Which of the crystals of space group P-62m meets a target density

Calculations with LDA in VASP 6.6.1 search 13 crystals of space group P-62m for a density of 8.88 g/cm³, within 0.50 g/cm³, one candidate at a time. The following table gives the known mean atomic mass of all candidates.

```json
[
  {"candidate": "B6PN5", "mean atomic mass (u)": 13.82},
  {"candidate": "Rb5SeCl3", "mean atomic mass (u)": 68.07},
  {"candidate": "Cs5SeCl3", "mean atomic mass (u)": 94.43},
  {"candidate": "LiGaNi", "mean atomic mass (u)": 45.12},
  {"candidate": "YInPt", "mean atomic mass (u)": 132.94},
  {"candidate": "Ta3NbW2C6", "mean atomic mass (u)": 89.63},
  {"candidate": "Mn3Pd3SiGe2", "mean atomic mass (u)": 73.05},
  {"candidate": "ScRuGe", "mean atomic mass (u)": 72.89},
  {"candidate": "GaPt2", "mean atomic mass (u)": 153.29},
  {"candidate": "TiGaNi", "mean atomic mass (u)": 58.76},
  {"candidate": "B6SbN5", "mean atomic mass (u)": 21.39},
  {"candidate": "Mg2Sn", "mean atomic mass (u)": 55.77},
  {"candidate": "PdWGe", "mean atomic mass (u)": 120.96}
]
```

The search draws on a trend among crystals of space group P-62m: in earlier results, those with a higher mean atomic mass mostly show a higher density.

First in line is ScRuGe, with a calculated density of 7.84 g/cm³. That is too low, so the next candidate has a higher mean atomic mass: Ta3NbW2C6, at 89.63 u. It gives 13.75 g/cm³. The linear estimate from the two latest results points to a mean atomic mass near 75.84 u. The closest remaining candidate is Mn3Pd3SiGe2, at 73.05 u, which yields 8.87 g/cm³. This matches the target of 8.88 g/cm³, and the search stops after three runs.